## Finding a crystal with a target Young's modulus among crystals of space group Pmm2 that contain nitrogen

Among 10 crystals of space group Pmm2 that contain nitrogen, which has a Young's modulus of 510.8 GPa, within 8.0 GPa? To find out, we calculated the Young's modulus of one candidate at a time with PET-OMat-S in UPET 0.3.1.

Earlier calculations give the formation energy of every candidate. These values are collected in the table below.

| candidate | formation energy (eV/atom) |
|---|---|
| TiTaCN | −0.7594 |
| VMoN2 | −0.8501 |
| Al4As3N | −0.5258 |
| VWN2 | −0.7859 |
| HfTaNb2N4 | −1.2627 |
| ZrNbW2N4 | −0.7578 |
| TaCrN2 | −0.8151 |
| TaNb3As2N2 | −0.5774 |
| VCrN2 | −0.9432 |
| CrMoN2 | −0.4675 |

Among crystals of space group Pmm2 that contain nitrogen, a higher formation energy mostly goes with a lower Young's modulus, according to earlier results. This guides which candidate to try next.

Starting with VCrN2, we obtain a Young's modulus of 607.7 GPa.

Since the result is too high, we moved to a higher formation energy and calculated VWN2 (−0.7859 eV/atom), obtaining 509.6 GPa.

This crystal satisfies the target of 510.8 GPa, which ends the search.